The question here is which strain along the line at right angles to a shortest lattice vector under uniaxial stress gives GeSb2Te2Se2 (single layer) a minimum direct gap of 0.434 eV, within 0.005 eV. It is answered by a series of rVV10 calculations in the unnamed code. Calculations are available only at the settings -2, -1, 0, +1 and +2 %.

The search begins at 0 %, where the result is 0.505 eV. The first result exceeds the target. To learn which way the value changes, a second run is made at +2 %, and it yields 0.432 eV. Since this value is within the tolerance of the target value, no further runs are needed. If the results are interpolated, the setting that gives exactly 0.434 eV is about +1.95 %.